## Crystals that contain molybdenum: looking for a suitable formation energy

To find a crystal with a formation energy of -0.882 eV/atom (within 0.100 eV/atom) among 13 crystals that contain molybdenum, I ran PBE calculations in VASP, one candidate after another. For each candidate, the mean nearest-neighbour distance is known from earlier work, and I've listed it below.

```
candidate           mean nearest-neighbour distance (Å)
Nb2NiWMo4 (P4/mmm)                                 2.74
TiMoB2 (I4_1md)                                    2.09
Hf2WMoN4 (P4mm)                                    2.19
VPt4Mo (C2/m)                                      2.72
NbCr2MoN2 (P4mm)                                   2.05
W3MoSi8 (Immm)                                     2.61
TiMo2Si2C5 (R3m)                                   1.95
MoB (I4_1/amd)                                     2.10
ZrMoO5 (Pm)                                        1.89
CsScMo2O8 (P-3m1)                                  1.93
Pt2Mo (Immm)                                       2.75
WMo3 (Cmmm)                                        2.74
TaMoAs3 (C2/m)                                     2.56
```

For crystals that contain molybdenum, previous results suggest that where the mean nearest-neighbour distance is larger, the formation energy is mostly higher too. I let that guide the search.

The search began with Pt2Mo, giving -0.374 eV/atom. Being above the target, this pointed towards a smaller mean nearest-neighbour distance, so I took TaMoAs3 next, with a mean nearest-neighbour distance of 2.56 Å, and got -0.324 eV/atom. TaMoAs3 went the wrong way, contrary to the rule of thumb, which shows that the mean nearest-neighbour distance is not the whole story. Being above the target, this pointed towards a smaller mean nearest-neighbour distance, so I took Hf2WMoN4 next, with a mean nearest-neighbour distance of 2.19 Å, and got -0.876 eV/atom. This crystal fits the target, so no further candidates needed checking.